# Matching a wanted formation energy within crystals of space group Imm2 that contain nitrogen

Among 13 crystals of space group Imm2 that contain nitrogen, we search for one whose formation energy is -2.129 eV/atom within 0.060 eV/atom. The candidates are calculated one by one with LDA, using Quantum ESPRESSO 7.5.

From earlier calculations, the mean nearest-neighbour distance of each candidate is already known. The values are listed below.

| candidate | mean nearest-neighbour distance (Å) |
|---|---|
| YScGaN3 | 2.17 |
| Cr3MoN2 | 1.93 |
| Hf3TiN4 | 2.18 |
| Ti3MoN2 | 2.00 |
| YScInN3 | 2.26 |
| Zr3MoN2 | 2.13 |
| Hf3VN4 | 2.16 |
| B3PN2 | 1.63 |
| Hf3Si3N8 | 1.86 |
| Hf3MoN2 | 2.12 |
| ZrHf3N4 | 2.23 |
| P3N5 | 1.66 |
| Hf3MoN4 | 2.18 |

In crystals of space group Imm2 that contain nitrogen, as earlier results show, the formation energy mostly decreases as the mean nearest-neighbour distance becomes larger. This served as our guide in the search. First we calculate Zr3MoN2 and obtain -1.294 eV/atom. To bring the value down, we take ZrHf3N4, which has a larger mean nearest-neighbour distance (2.23 Å). This gives -2.156 eV/atom. Since this crystal meets the target, we stop here.